We now use Quantum ESPRESSO and PBEsol to find out at what strain along [111] under uniaxial stress the uniaxial stress of MnFe2Si (Heusler) comes to -5.17 GPa, allowing a tolerance of 0.90 GPa. We are limited to a fixed set of settings here, namely -2, -1, +1 and +2 %, so no other values can be chosen.

At +1 %, the first run comes out at 4.34 GPa. So far the value is too high. Since more stretching needs more tensile stress, the next setting to try is -2 %, which gives -9.78 GPa. Fitting a straight line to the last two runs puts the target at about -1.0 %. Running at the nearest available setting, -1 %, we obtain -4.76 GPa. This lies within the tolerance, so the search is finished after three runs.